**Uniaxial stress of CaC2 (I4/mmm) as a function of strain along [110] under uniaxial stress**

The question here is at which strain along [110] under uniaxial stress the uniaxial stress of CaC2 (I4/mmm) reaches 2.207 GPa, within 0.200 GPa. We answer it with calculations using PBEsol in Quantum ESPRESSO 7.5. Keep in mind that runs exist for -3, -1.5, +1.5 and +3 % only.

The first run, at +3 %, gives 2.742 GPa. We know that more stretching needs more tensile stress. With the value too high, the next run uses +1.5 % and gives 1.494 GPa. The target of 2.207 GPa lies between the results for +1.5 % and +3 %, two neighbouring settings, and neither comes close enough. The best available is +3 % at 2.742 GPa. Interpolating linearly between them puts the target at roughly +2.4 %.